We search among 15 crystals that contain indium for a crystal with a bulk modulus of 151.9 GPa, within 4.0 GPa. We calculate the bulk modulus for one candidate at a time with SevenNet-0 in SevenNet 0.13.0.

The table below gives the formation energy of every candidate from earlier calculations.

<table>
<tr><th>candidate</th><th>structure</th><th>formation energy (eV/atom)</th></tr>
<tr><td>ScGa2InO6</td><td>Cm</td><td>-2.2498</td></tr>
<tr><td>AlGaIn2O6</td><td>Cm</td><td>-1.9320</td></tr>
<tr><td>Al3InSn2O8</td><td>Cm</td><td>-2.1613</td></tr>
<tr><td>AlInAsP</td><td>P3m1</td><td>-0.3703</td></tr>
<tr><td>SrCaInPd2</td><td>Cc</td><td>-0.6888</td></tr>
<tr><td>Al2GaInSiO8</td><td>Cm</td><td>-2.3635</td></tr>
<tr><td>In2BAs2P</td><td>I-4m2</td><td>0.0332</td></tr>
<tr><td>YSc2In2N5</td><td>Immm</td><td>-1.0369</td></tr>
<tr><td>Sc3Al2InN6</td><td>P3m1</td><td>-1.2406</td></tr>
<tr><td>GaInAsN</td><td>I2_12_12_1</td><td>-0.0073</td></tr>
<tr><td>AlIn3O6</td><td>R32</td><td>-1.9087</td></tr>
<tr><td>GaInSbAs</td><td>I2_12_12_1</td><td>-0.1921</td></tr>
<tr><td>Zn2AlIn3O8</td><td>R-3m</td><td>-1.7750</td></tr>
<tr><td>ScGa2InS6</td><td>R3</td><td>-0.8222</td></tr>
<tr><td>In6Co2CuAu3</td><td>P2/m</td><td>-0.0259</td></tr>
</table>

The choice of candidates follows a trend seen in earlier results for crystals that contain indium. In these, a higher formation energy usually comes with a lower bulk modulus.

1. We start with GaInSbAs and obtain a bulk modulus of 43.5 GPa.
2. Since the result is too low, the next candidate has a lower formation energy. ScGa2InO6 (-2.2498 eV/atom) gives 131.9 GPa.
3. A lower formation energy should raise the result, so we calculate Al2GaInSiO8, with -2.3635 eV/atom, and find 154.5 GPa.

This makes it the crystal sought, and the search stops here.